Search over biaxial strain in the (10-10) plane for a target mean nearest-neighbour distance in HfCo6Ge6 (P6/mmm)

For HfCo6Ge6 (P6/mmm), we vary the biaxial strain in the (10-10) plane until the mean nearest-neighbour distance matches 2.3962 Å within 0.0030 Å. All runs use r2SCAN in the unnamed plane-wave code. The available settings are limited to -1.6, -0.8, 0, +0.8 and +1.6 %.

A first run at 0 % gives a value of 2.4274 Å.
So far the result is too high. From physics, stretching a crystal usually moves its atoms apart. This points to −0.8 %, and the run gives 2.4111 Å.
From a straight line through the two most recent runs, the target lies at roughly −1.53 %. At −1.6 %, the closest available setting, we find 2.3951 Å.
The result meets the target of 2.3962 Å within the tolerance, so the search stops after three runs.